### Which biaxial strain in the (001) plane gives AlGaO3 (Cm) the wanted minimum direct gap

The question was at which biaxial strain in the (001) plane the minimum direct gap of AlGaO3 (Cm) reached 3.28 eV, within 0.02 eV. We answered it with PBEsol calculations in ABINIT. The answer had to come from runs at 0, +0.75, +1.5 and +2.25 %. Those were the only settings allowed.

The first run was at +2.25 %. It gave 2.93 eV.

The first run had used the setting at one end of the range. Its result was too low. Only settings on one side were left. The next was +1.5 %. It gave 3.06 eV.

From the last two runs, a straight line gave about +0.23 %. We took 0 %, the closest available. It gave 3.28 eV.

The target was 3.28 eV, and this result fell within the tolerance. The search ended.

For reference, every run is listed below in the order it was made.

| strain (%) | minimum direct gap (eV) |
|---|---|
| 2.25 | 2.93 |
| 1.5 | 3.06 |
| 0 | 3.28 |